The aim is to find the share of Zn replaced by Ga at which the lattice parameter a of ZnSiAs2 (R3m) reaches 4.0224 Å, within 0.0006 Å. Calculations with SevenNet-0 in SevenNet answer this. The available runs cover the settings 0, 7.69, 14.29 and 25 %. No other setting can be run.

The first run, at 7.69 %, gives 4.0183 Å. Since the value is too low and one run gives no direction, the next run is at 14.29 %. It yields 4.0220 Å. The target was 4.0224 Å, and this result lies within the tolerance. The search therefore ends.